## Dependence of the volume per atom of La2GeI2 (R-3m) on pressure

At which pressure does the volume per atom of La2GeI2 (R-3m) equal 33.4 Å³, within 0.3 Å³? LDA calculations in CP2K 2026.2 are used to answer this. Runs are available at 0, 2, 4, 6 and 8 GPa and at no intermediate or further settings.

The run at 6 GPa is the first and gives 30.7 Å³. So far the result is too low. From physics, pressure lowers the volume per atom. Accordingly, 4 GPa was run next, and it gave 32.0 Å³.

Drawing a straight line through the last two points puts the target near 1.8 GPa. The run at 2 GPa, the nearest available setting, gives 33.5 Å³. This is sufficiently close to the target of 33.4 Å³, so the search ends after three runs.